This search looks for the share of Cu replaced by Ag that brings the lattice parameter b of CdCu2SnSe4 (I-42m) to 8.399 Å. A deviation of up to 0.010 Å is accepted. All runs use PBEsol in GPAW. The set of possible settings was limited to 0, 25, 50, 75 and 100 %.

At 100 %, the calculation yields 8.454 Å.

Since the first setting lies at one end of the range, a result that is too high leaves only one side open. The search moves to 50 %. This run gives 8.393 Å.

The tolerance is met, and the search stops after two runs.

The exact target of 8.399 Å would lie at roughly 54.9 %, by interpolation between the runs.